For B2SbP (R3m) I look for the biaxial strain in the (0001) plane that brings the band gap to 0.301 eV, give or take 0.010 eV, using revPBE+D3(BJ)+SOC in VASP. Runs are possible at 0, +1, +2 and +3 % only, so I have to work with those points.

At +3 % the first run gives 0.426 eV. With the first run at an end of the range and its value too high, only settings on one side remain. I tried +1 % and got 0.304 eV. This is close enough to 0.301 eV, and the search ends.